Screening films that contain thorium for a specified minimum direct gap

Target: a minimum direct gap of 3.399 eV ± 0.200 eV. Candidates: 14 films that contain thorium. Method: r2SCAN, the unnamed code, one candidate per run.

The mean nearest-neighbour distance of each candidate is known from earlier calculations and is listed below.

| candidate | crystal structure | film | mean nearest-neighbour distance (Å) |
|---|---|---|---|
| Th2CeO6(001) | Immm | 11.7 Å | 2.31 |
| ThPdSn(110) | half-Heusler | 9.5 Å | 2.81 |
| ThGeO4(001) | I4_1/a | 5.7 Å | 1.86 |
| ThHfSi2O8(100) | I-4m2 | 10.3 Å | 1.73 |
| ThCl4(110) | I4_1/amd | 14.9 Å | 2.70 |
| ThAgPO(100) | P4/nmm | 4.0 Å | 2.40 |
| ThTi2O6(010) | C2/m | 5.7 Å | 1.89 |
| ThBaTe4(110) | C2/m | 5.7 Å | 3.00 |
| ThSiO4(110) | I4_1/amd | 7.6 Å | 1.75 |
| ThNa2F6(10-10) | P-62m | 20.7 Å | 2.26 |
| ThSeO(100) | P4/nmm | 4.0 Å | 2.54 |
| ThSO(100) | P4/nmm | 7.9 Å | 2.48 |
| ThSbTe(100) | P4/nmm | 8.8 Å | 3.14 |
| Th5Si5Se4O16(110) | – | 13 Å, Se at the surface | 1.85 |

For films that contain thorium, previous results show that the minimum direct gap is mostly smaller where the mean nearest-neighbour distance is larger. The next candidate is chosen with this in mind.

The calculation of ThSiO4(110), as first candidate, yields 4.618 eV. Since the value lies above the target, ThTi2O6(010) is chosen for its larger mean nearest-neighbour distance of 1.89 Å. Its result is 3.369 eV. The result matches the target of 3.399 eV, so this crystal is the one looked for, found after two runs.